At which biaxial strain in the (0001) plane does HfS2 (CdI2 type) reach an effective electron mass of 0.627 mₑ, within 0.010 mₑ? We settle this with PBE+D3(BJ) calculations done in VASP. The setup allows runs at -3, -1.5, 0 and +1.5 % only, and nothing in between.

Our first calculation was done at -3 %. It gives 0.414 mₑ.

The first run already used the setting at the end of the range, and its value came out too low. Only settings on one side remain, so the next run used 0 %, which gave 0.551 mₑ.

A linear estimate from the two most recent runs gives about +1.7 %. The nearest available setting is +1.5 %, which yields 0.632 mₑ.

This result is inside the tolerance, so the search is complete.

The table below lists all runs described above, in the order in which they were made.

| strain (%) | electron mass (mₑ) |
|---|---|
| -3 | 0.414 |
| 0 | 0.551 |
| 1.5 | 0.632 |